This search sought the biaxial strain in the (0001) plane giving MgZn3O4 (P3m1) a mean nearest-neighbour distance of 1.981 Å, within 0.001 Å. All runs used PBEsol with VASP 6.6.1. Runs were possible only at -2, -1, 0, +1 and +2 %.

A first calculation at 0 % returned 1.973 Å.

The value so far was too low. Since stretching a crystal usually moves its atoms apart, the next run used +1 %, which gave 1.981 Å. This was close enough to 1.981 Å to end the search. In total it took two runs.